In this exercise we search among 11 crystals that contain selenium for one whose minimum direct gap is 1.24 eV within 0.05 eV. Each candidate is calculated in turn with HSEsol in VASP. The calculations were done on structures relaxed beforehand with a separate method, PBE+D3(BJ). Before any calculation, the mean atomic mass of all candidates is known. It is listed below.

| candidate | mean atomic mass (u) |
|---|---|
| W2Mo2TeSe7 (P3m1) | 103 |
| GeSn2Se6 (P-31m) | 87 |
| Cu2WSe2S2 (Fmm2) | 76 |
| SiSeS (P3m1) | 46 |
| Bi3SbSe6 (R3m) | 122 |
| W2TeSe3 (Pmm2) | 122 |
| Ga4TeSe3 (P2/m) | 80 |
| Sn4SeS7 (Pm) | 65 |
| Ga2TeSe (P3m1) | 87 |
| WSeS (P-6m2) | 98 |
| Mo2SeS3 (P3m1) | 61 |

For crystals that contain selenium, earlier results indicate that mean atomic mass and minimum direct gap mostly run against each other. A higher mean atomic mass tends to mean a smaller value of minimum direct gap, and we let this steer the search.

The search opens with GeSn2Se6, whose minimum direct gap is 1.03 eV. We are below the target and therefore move to a lower mean atomic mass. For Cu2WSe2S2, at 76 u, we find 2.08 eV. The value lies above the target, so the next candidate should have a higher mean atomic mass. We take Ga4TeSe3, with 80 u, and obtain 1.24 eV. The result meets the condition, so this is the crystal sought, found after three runs.